## Locating the biaxial strain in its plane that yields a desired band gap for As2Se3 (single layer)

This section locates the biaxial strain in its plane at which the calculated band gap of As2Se3 (single layer) equals 0.74 eV, within 0.02 eV. All runs use PBEsol in GPAW. The accessible settings are restricted to -1.2, 0, +1.2 and +2.4 %.

We start at 0 % and obtain 0.71 eV. Too low, but a single point leaves the direction open, so a second run follows at +2.4 %. It yields 0.56 eV.

Since the value moved away from the target, the search turns to -1.2 %, which returns 0.79 eV. Neither -1.2 % nor 0 %, which are neighbours in the set of available settings, reaches the target of 0.74 eV within the tolerance, although their results lie on opposite sides of it. 0 % gives the closest value, 0.71 eV. A linear estimate places the target at roughly -0.4 %.

The runs, in the order carried out, are collected in the following table.

```
strain (%)  band gap (eV)
0                    0.71
2.4                  0.56
-1.2                 0.79
```